Target: an ionisation energy of 5.264 eV, within 0.100 eV. Candidates: 14 films with (100) faces. I calculate them one by one with PBEsol, in VASP. Earlier calculations give the band gap of each candidate:

| candidate | crystal structure | film | band gap (eV) |
|---|---|---|---|
| CaLi2SiO4(100) | I-42m | 12.6 Å | 3.9 |
| Zn3Se2S(100) | Cmc2_1 | 11.7 Å | 2.1 |
| In3As2N(100) | Imm2 | 4.0 Å | 1.5 |
| K3Na2Cl5(100) | Immm | 8.3 Å | 4.3 |
| Ba5P4(100) | Pnma | 8.3 Å | 0.6 |
| GeSn4Te5(100) | I4 | 14.7 Å | 0.4 |
| SiGeO4(100) | P-42_1m | 8.6 Å | 3.0 |
| LiGaO2(100) | Pna2_1 | 10.8 Å | 2.0 |
| Ga5SbAs2P2(100) | I-4m2 | 4.0 Å | 0.7 |
| CuAsS(100) | Pnma | 11.3 Å | 0.1 |
| Ga2In3Sb5(100) | C2 | 20.1 Å | 0.5 |
| Al2In2S5O(100) | C2 | 4.5 Å | 0.7 |
| GaIn4As5(100) | I-4 | 9.5 Å | 0.7 |
| SnSiO4(100) | Pmn2_1 | 8.9 Å | 0.5 |

Previous results for films with (100) faces link band gap and ionisation energy. Those with a larger band gap mostly have a higher ionisation energy, and I choose on that basis. Starting with SiGeO4(100): 8.419 eV. That is above the target. Next is CuAsS(100), with a smaller band gap of 0.1 eV. Result: 4.361 eV. Too low a result was obtained, and the next candidate, Ga5SbAs2P2(100), was picked for its larger band gap of 0.7 eV. Its result is 4.632 eV. A straight line through the last two results puts the target at a band gap of about 2.1 eV. Of those left, Zn3Se2S(100) comes nearest, at 2.1 eV. It gives 5.886 eV. The last two results, joined by a straight line, point to a band gap of about 1.4 eV. I pick In3As2N(100), at 1.5 eV, and get 5.276 eV. That is the crystal sought. I needed five runs to find it.